Ga2Au (antifluorite): the density as a function of the pressure

This search looks for the pressure at which the density of Ga2Au (antifluorite) equals 10.124 g/cm³, with a tolerance of 0.050 g/cm³. The calculations are done with r2SCAN in the unnamed plane-wave code. The accessible settings are limited to 0, 2.5, 5 and 10 GPa.

At 0 GPa, the starting point, the result is 9.834 g/cm³. So far the result is too low. It is known that pressure raises the density. The search therefore moves to 2.5 GPa, which gives 10.110 g/cm³. The target was 10.124 g/cm³. This result is within the tolerance, so no further run is needed.